The aim is to find the share of Cl replaced by I at which LiCl (rock salt) has a band gap of 6.29 eV, to within 0.10 eV. Calculations were performed with PBE using VASP. The search is restricted to the computed settings, namely 0, 25, 50, 75 and 100 %.

The run at 75 %, the first of the series, gives 4.31 eV. The value is lower than required. A second run, at 25 %, is needed to see which way it changes, and it gives 5.26 eV. Moving further in the same direction, the next run is made at 0 %. It gives 6.29 eV. As the result falls within the tolerance, the search is complete.